Using PBEsol in VASP, I look for the biaxial strain in the (001) plane at which SrCaCu2O4 (P4/mmm) reaches a mean nearest-neighbour distance of 2.0930 Å, within 0.0020 Å. Runs are available at -0.5, 0, +0.5 and +1 % and at no other settings.

The first run, at 0 %, gives 2.0813 Å. So far the result is too low. Because stretching a crystal usually moves its atoms apart, the next run used +1 %. It gives 2.0983 Å.

From a straight line through the last two points, the target lies at roughly +0.69 %. I use +0.5 % and get 2.0897 Å. Outcome: no suitable setting. +0.5 % and +1 % are neighbouring settings whose results enclose 2.0930 Å, but each misses the tolerance. Best of the two is +0.5 % (2.0897 Å). By linear interpolation the target would be met at about +0.69 %.

Table of runs, in order of execution:

| strain (%) | mean nearest-neighbour distance (Å) |
|---|---|
| 0 | 2.0813 |
| 1 | 2.0983 |
| 0.5 | 2.0897 |